### Finding the pressure that gives AlB3P2N2 (R3m) a chosen volume per atom

We want the volume per atom of AlB3P2N2 (R3m) to come to 9.52 Å³, give or take 0.02 Å³, by changing the pressure. Each run is a calculation with PBEsol in VASP. Only the following settings are available for runs: 0, 3, 6 and 9 GPa.

The first run, at 0 GPa, gives 9.94 Å³. Our current result is too high. We know that pressure lowers the volume per atom, and this tells us to move to 3 GPa. There the value is 9.79 Å³. If the value changes linearly, the target lies at about 8.4 GPa. So we take 9 GPa, the nearest setting, and find 9.53 Å³. That is within the tolerance, and the search is complete.